# Dependence of the mean nearest-neighbour distance of SnS (Pnma) on the number of layers

A search was made for the number of layers at which the mean nearest-neighbour distance of SnS (Pnma) equals 2.587 Å to within 0.003 Å, using rev-vdW-DF2 as implemented in VASP. Only the settings 1, 2, 3 and 5 layers can be examined, as the runs are restricted to these values.

At 3 layers, the initial run yields 2.626 Å.

To learn how the value responds, a second run at 1 layer follows the first, too high, result. It gives 2.585 Å.

This is close enough to the target of 2.587 Å, and the search ended after two runs.